The aim was to find the strain along [0001] under uniaxial stress at which the band gap of Pb8TeSeS6 (R-3m) reached 0.25 eV, within 0.01 eV. This was done with WC calculations in SIESTA 5.4.2. Runs were possible at -1.5, -1, -0.5 and 0 % and at no intermediate or further settings.

Starting at 0 %, the first result was 0.38 eV.
At the outermost setting the value was too high. This left the settings on one side only, and of these −1 % was taken next. It gave 0.30 eV.
A linear estimate from the last two runs put the target at about −1.62 %, so the next run was made at the nearest available setting, −1.5 %. It gave 0.25 eV.
The search was therefore finished, having reached 0.25 eV within the tolerance.